At which pressure does the extinction coefficient at 193 nm of TiIr (CsCl type) come to 2.785, within 0.010? We answered this with AM05 calculations in VASP. Only 0, 4, 8 and 12 GPa are available as settings for the runs.

The first run, at 0 GPa, gives 2.586.

Since the first run used an extreme setting and came out too low, the search could only continue in one direction. 8 GPa was next and gave 2.674.

The value moved toward the target but did not reach it. The next run, at 12 GPa, gives 2.789.

The search stops here, since the result matches 2.785 within the tolerance.